Search for a target volume per atom among crystals that contain arsenic

The volume per atom of 10 crystals that contain arsenic is calculated one candidate at a time, with PBE+D3(BJ) in GPAW 26.7.0, until one comes within 0.40 Å³ of 8.93 Å³.

The table below lists each candidate together with its mean atomic mass, which is already known.

| candidate | structure | mean atomic mass (u) |
|---|---|---|
| Zn2AsBr | P3m1 | 71.4 |
| In2AsP | P-4m2 | 83.9 |
| SbAsI6 | R3 | 119.8 |
| TaAsCl | R3m | 97.1 |
| Ti2AsPCl2 | Pm | 45.4 |
| Al2BAs2P | Imm2 | 40.9 |
| SbAsTe2S | R3m | 96.8 |
| In2SbAsTe5Se | Pm | 114.3 |
| AlB3AsN3 | P3m1 | 22.0 |
| AlB3As4 | Pmm2 | 44.9 |

Previous results for crystals that contain arsenic show mean atomic mass and volume per atom rising together in most cases, those with a higher mean atomic mass having a larger volume per atom. This was used to direct the search.

1. Starting with Ti2AsPCl2, the calculated value is 19.82 Å³.
2. The result lies above the target, so AlB3AsN3, whose mean atomic mass is lower at 22.0 u, is calculated next. It yields 8.70 Å³.

As the result lies within the tolerance, the search ended with this crystal.